Matching a target minimum direct gap within a set of crystals that contain silicon

In this example we have 14 crystals that contain silicon and want to find one whose minimum direct gap is 1.788 eV, within 0.200 eV. The minimum direct gap is calculated for one candidate at a time, using LDA (VWN) in FLEUR MaX-R8.1. The geometry of each crystal was taken from a previous relaxation, which used PBE as its method. Before calculating anything, we collect the known mean atomic mass of every candidate in a table.

```
candidate         mean atomic mass (u)
Sr3SiSe (P3m1)                    74.0
Si5GeSnC5 (R3)                    32.7
SiO2 (I4_1/amd)                   20.0
CrSi2 (P6_422)                    36.1
Si2GeSnO8 (Immm)                  31.3
TiSiC2 (R3m)                      25.0
Si3N4 (P6_3/m)                    20.0
ZrSi3O8 (P2/m)                    25.3
ZrSi5C6 (P3m1)                    25.3
Mg2TiSiO6 (R3)                    22.1
SiGe (wurtzite)                   50.4
TiSi2C3 (I-4m2)                   23.3
SiGeS4 (I-4)                      38.2
Mg2SiSnO6 (R3)                    29.1
```

We can let earlier results guide the search. Among crystals that contain silicon, those with a higher mean atomic mass have mostly shown a smaller minimum direct gap.

Our first choice is Mg2SiSnO6. Its minimum direct gap turns out to be 3.370 eV. This is too high, so we next try a crystal with a higher mean atomic mass: CrSi2, whose mean atomic mass is 36.1 u. It gives 0.458 eV. Estimate by straight line: mean atomic mass ≈ 32.9 u. Next Si5GeSnC5 (32.7 u): 2.106 eV. This is where the search finishes, and it finishes without finding the crystal we wanted. From what we have learned so far, and following the rule behind the search, its mean atomic mass ought to fall between 32.7 u and 36.1 u. None of the remaining candidates has a mean atomic mass in that interval, so no further runs are needed. For reference, the best result came from Si5GeSnC5, at 2.106 eV.